There are 10 sheets that contain sulfur. We need one with a minimum direct gap of 1.45 eV within 0.05 eV. Each candidate is run separately with PBE+D3(BJ) in VASP 6.6.1.

Earlier runs already give the mean nearest-neighbour distance for all candidates. See the table.

| candidate | form | mean nearest-neighbour distance (Å) |
|---|---|---|
| In2S3 | single layer | 2.584 |
| PtSnSe3S | single layer | 2.502 |
| GaIn5Se4S2 | single layer | 2.551 |
| LaBiS2O | 2 layers | 2.515 |
| Bi4Te3S3 | 2 layers | 2.857 |
| As2S3 | 2 layers | 2.285 |
| W3MoS8 | single layer | 2.408 |
| Hf3TeS5 | single layer | 2.562 |
| WMoSe3S | single layer | 2.470 |
| SnSeS | turned 180°, S over Se | 2.640 |

Earlier results for sheets that contain sulfur show that a larger mean nearest-neighbour distance mostly goes with a smaller minimum direct gap. This guides the choice.

We start with Bi4Te3S3. Result: 0.41 eV. Too low. We choose GaIn5Se4S2, with a smaller mean nearest-neighbour distance of 2.551 Å. It gives 1.79 eV. A straight line through the last two results puts the target at a mean nearest-neighbour distance of about 2.626 Å. Of those left, SnSeS comes nearest (2.640 Å). It gives 1.02 eV. Linear estimate from the last two results: mean nearest-neighbour distance near 2.590 Å. Closest remaining candidate: In2S3, at 2.584 Å. Result: 1.27 eV. By a straight line through the last two results, the target lies near 2.544 Å in mean nearest-neighbour distance. Hf3TeS5 is closest at 2.562 Å. It gives 1.38 eV. Summary after five runs: the wanted crystal should have a mean nearest-neighbour distance from 2.551 Å to 2.562 Å. This estimate comes from the results and the search rule. No remaining candidate fits the interval. The best result was 1.38 eV, for Hf3TeS5.